# Picking one of the crystals of two elements by its linear thermal expansion coefficient at 300 K

We have 8 crystals of two elements. We want one with a linear thermal expansion coefficient at 300 K of 9 ×10⁻⁶/K, give or take 1 ×10⁻⁶/K. Each candidate is calculated separately with PET-OMAD-S in UPET. From earlier calculations, we already know the bulk modulus of each candidate. Here they are.

\begin{tabular}{lrr}
\hline
candidate & structure & bulk modulus (GPa) \\
\hline
VC & rock salt & 283.6 \\
SrBi3 & Cu3Au type & 47.1 \\
SrSi2 & I4\_1/amd & 54.9 \\
Cu2Au & cubic Laves & 160.0 \\
WMo2 & I4/mmm & 272.5 \\
TaN & I4\_1md & 310.2 \\
CuPt3 & Cu3Au type & 235.9 \\
PbSe & rock salt & 47.8 \\
\hline
\end{tabular}

Here is a rule of thumb for crystals of two elements. When the bulk modulus is higher, the linear thermal expansion coefficient at 300 K is mostly smaller. Earlier results support this, and we use it to choose.

Take SrSi2 first. It gives 21 ×10⁻⁶/K. The value is above the target. Next comes a crystal with a higher bulk modulus: CuPt3, at 235.9 GPa. Its result is 9 ×10⁻⁶/K. This is close enough to 9 ×10⁻⁶/K. So this crystal is the one we wanted.